**Screening of crystals of space group P4/mmm by maximum zone-centre phonon frequency without LO shift**

A maximum zone-centre phonon frequency without LO shift of 1252.3 cm⁻¹, within 40.0 cm⁻¹, is the target of this search among 14 crystals of space group P4/mmm. For each candidate, the maximum zone-centre phonon frequency without LO shift is obtained from a separate MACE-MPA-0 calculation in MACE 0.3.16.

The volume per atom of each candidate, known from earlier calculations, is listed below.

```
candidate   volume per atom (Å³)
Au6PdPt                     17.4
Ce2AlRuO6                   11.6
Gd4BiSbC4                   21.0
TaNb2WC4                    11.1
Ag4BN2Cl                    16.4
Co2NiRuSi8                  13.6
Fe8Co7Ni                    11.7
Hf2TiPb3O9                  13.8
TaPb2BiO6                   15.6
Cd7Sn                       23.6
AlCu2Mo                     13.3
LaGeB12                     10.3
Nb3W                        17.7
HfAl2SnO6                   10.4
```

For crystals of space group P4/mmm, it is known from earlier results that a larger volume per atom is mostly accompanied by a lower maximum zone-centre phonon frequency without LO shift. This trend is used to select the next candidate.

For Gd4BiSbC4, the first candidate, the calculated maximum zone-centre phonon frequency without LO shift is 511.2 cm⁻¹. The last result falls short of the target. A candidate with a smaller volume per atom is therefore calculated: Co2NiRuSi8 (13.6 Å³), which yields 365.9 cm⁻¹. The result for Co2NiRuSi8 moved away from the target, contrary to the rule of thumb, which shows that the volume per atom is not the only factor. The search is continued. A smaller volume per atom is sought in the next candidate because the last result lies below the target. This leads to LaGeB12, with 10.3 Å³, which gives 1260.7 cm⁻¹. This crystal is therefore accepted as the one looked for, and the search is concluded.